We search 11 crystals of space group Pm-3m that contain carbon for one with an elastic constant C44 of 195.3 GPa (to within 6.0 GPa), calculating candidates one by one with MACE-MPA-0 in MACE.

The table below lists the formation energy for every candidate, taken from earlier calculations.

```json
[
  {"candidate": "Hf3MoC4", "formation energy (eV/atom)": -0.7041},
  {"candidate": "Zr3TaC4", "formation energy (eV/atom)": -0.8280},
  {"candidate": "Ta3WC4", "formation energy (eV/atom)": -0.4288},
  {"candidate": "Ta3NbC4", "formation energy (eV/atom)": -0.6141},
  {"candidate": "Ta4C", "formation energy (eV/atom)": -0.1471},
  {"candidate": "CdNi3C", "formation energy (eV/atom)": 0.0326},
  {"candidate": "Mn3AlC", "formation energy (eV/atom)": -0.2630},
  {"candidate": "Ti3TaC4", "formation energy (eV/atom)": -0.8639},
  {"candidate": "LiNi3C", "formation energy (eV/atom)": -0.0959},
  {"candidate": "Hf3TaC4", "formation energy (eV/atom)": -0.9547},
  {"candidate": "TaMo3C4", "formation energy (eV/atom)": -0.0339}
]
```

We are guided by a trend from earlier results for crystals of space group Pm-3m that contain carbon: a higher formation energy mostly comes with a lower elastic constant C44. Ta3NbC4 comes first, and its elastic constant C44 is 175.0 GPa. The value is too low, and Hf3MoC4, having a lower formation energy of −0.7041 eV/atom, is therefore examined. It gives 186.6 GPa. A linear estimate from the last two points suggests a formation energy near −0.7716 eV/atom. Of those left, Zr3TaC4, at −0.8280 eV/atom, comes closest and yields 198.9 GPa. This crystal is the one we were looking for, and the search ends here after three runs.